At which strain along [100] under uniaxial stress does the transverse strain of Al4CuAu (Cccm) reach 0.6 %, within 0.1 %? We answer this with PBEsol calculations in VASP. Runs can be carried out at -2.4, -1.2, +1.2 and +2.4 % but not in between or beyond these settings.

The first run, at +1.2 %, gives -0.4 %.
So far the value is too low. Since a crystal that is stretched in one direction usually shrinks across it, the next run moves to the side that this points to, with -1.2 %, and gives 0.3 %.
A linear estimate through the two most recent results points to about -2.2 %. At -2.4 %, the nearest setting available, we get 0.6 %.
Since this lies within the tolerance, no further runs are needed.